To find the biaxial strain in the (010) plane at which the volume per atom of K2SnCl6 (P2_1/c) comes to 28.600 Å³ within 0.030 Å³, we ran PBEsol calculations in VASP. Calculations could be set up at 0, +0.8, +1.6 and +2.4 % and at no other settings.

Starting at 0 %, we obtained 28.035 Å³.

Because stretching a crystal usually gives it more volume and the last result was too low, the next setting followed directly: +0.8 %. Its run gave 28.208 Å³.

From a linear estimate through the last two runs, the target lay at about +2.61 %. We ran the nearest available setting, +2.4 %, and got 28.608 Å³.

With that, the target was met and the search was closed.